Crystals that contain tellurium with a chosen mean nearest-neighbour distance

Search among 12 crystals that contain tellurium for a mean nearest-neighbour distance of 2.54 Å, within 0.02 Å. Each mean nearest-neighbour distance is calculated separately, with PBEsol in CP2K 2026.2.

The table gives the mean atomic mass, known for all candidates.

<table>
<tr><th>candidate</th><th>structure</th><th>mean atomic mass (u)</th></tr>
<tr><td>AlCoTeSe</td><td>P3m1</td><td>73</td></tr>
<tr><td>Ru2AsTe</td><td>Pmm2</td><td>101</td></tr>
<tr><td>Ge3Sn2TeSe2S2</td><td>Cm</td><td>80</td></tr>
<tr><td>Zn2CdHgTe4</td><td>R3m</td><td>119</td></tr>
<tr><td>LiGaTe2</td><td>I-42d</td><td>83</td></tr>
<tr><td>AlAuTe2</td><td>P-3m1</td><td>120</td></tr>
<tr><td>ZnAg2SnTe4</td><td>Aem2</td><td>114</td></tr>
<tr><td>SnPb3TeSe3</td><td>Cm</td><td>138</td></tr>
<tr><td>Cs2K3LiTeO2</td><td>P-4m2</td><td>61</td></tr>
<tr><td>GePbTeSe</td><td>P4/mmm</td><td>122</td></tr>
<tr><td>TiSn3TeSe3S4</td><td>Cm</td><td>75</td></tr>
<tr><td>Cu2HgPbTe4</td><td>I-42m</td><td>131</td></tr>
</table>

Earlier results for crystals that contain tellurium show a trend. Those with a higher mean atomic mass mostly have a larger mean nearest-neighbour distance. This guides the choice.

AlAuTe2 is calculated first. It gives 2.89 Å. The last result is too high. So a crystal with a lower mean atomic mass is next: AlCoTeSe, with 73 u. It gives 2.54 Å. This is the crystal that was sought.